At which biaxial strain in the (0001) plane does the density of states near the Fermi level of FeCl2 (R-3m) come to 0.779 states/eV per atom, within 0.005 states/eV per atom? I settle this with rev-vdW-DF2 calculations in VASP. My calculations are restricted to the settings -0.75, 0, +0.75 and +1.5 %, so I cannot evaluate any value in between.

I begin with a run at 0 % and obtain 0.806 states/eV per atom.

This is too high. With only one run, I cannot tell which way to go, so I try +1.5 % next. It gives 0.873 states/eV per atom.

From a straight line through the last two results, I expect the target near −0.60 %. At −0.75 %, the nearest setting I can use, the result is 0.777 states/eV per atom.

With this the target is met, and I close the search after three runs.